Finding the thickness of a film with (101) faces that gives GeO2 (rutile) a chosen electron affinity

The question is which thickness of a film with (101) faces brings the electron affinity of GeO2 (rutile) to 4.135 eV, within 0.050 eV. Calculations with HSE06@PBE in GPAW answer it. Structure relaxation used a different method: r2SCAN. The available settings are 4.8, 7.3, 9.7 and 12.1 Å. No others can be run.

Run one is at 12.1 Å. It gives 5.014 eV.

The first setting lay at the edge of the range. The resulting value was too high. The search could only continue in one direction. It continued with 7.3 Å. The value there is 4.540 eV.

The last step went the right way, but not far enough. The next run goes further, to 4.8 Å. It gives 4.108 eV.

This meets the target of 4.135 eV within the tolerance. The search stops after three runs.